Films with (100) faces screened for a target ionisation energy

The task is to find, among 12 films with (100) faces, a crystal with an ionisation energy of 7.7 eV, within 0.1 eV. Candidates are calculated one after another with PBE in GPAW 26.7.0. Structural relaxation was carried out beforehand, with LDA. The band gap of each candidate is known from earlier calculations and is listed in the following table.

| candidate | crystal structure | film | band gap (eV) |
|---|---|---|---|
| In4Se3(100) | Pnnm | 12.1 Å | 0.2 |
| GaIn3Te4(100) | I-42m | 4.1 Å | 0.4 |
| TiSnO4(100) | I-4m2 | 7.6 Å | 2.8 |
| CO2(100) | P4_12_12 | 9.9 Å | 4.3 |
| Cd2SeS(100) | Pmn2_1 | 8.3 Å | 1.8 |
| AlGaO3(100) | C2/m | 17.3 Å | 3.4 |
| ScIn3Te2Se2(100) | – | 8 Å, Se at the surface | 0.9 |
| Bi2TeO2(100) | I4/mmm | 3.9 Å | 0.9 |
| HfSnO4(100) | Cmmm | 13.4 Å | 1.5 |
| SiSn(100) | Pmma | 16.6 Å, H-capped | 0.6 |
| ScIn3Te4(100) | – | 8 Å, Te at the surface | 0.6 |
| Ga2O3(100) | C2/m | 11.8 Å | 2.5 |

The choice is guided by earlier results for films with (100) faces, which show that those with a larger band gap mostly have a higher ionisation energy. The calculation for SiSn(100), the first candidate, yields 4.4 eV. The result falls short of the target. The next candidate therefore has a larger band gap: CO2(100) (4.3 eV), which gives 7.7 eV. This agrees with the target of 7.7 eV within the tolerance, which identifies the crystal sought after two runs.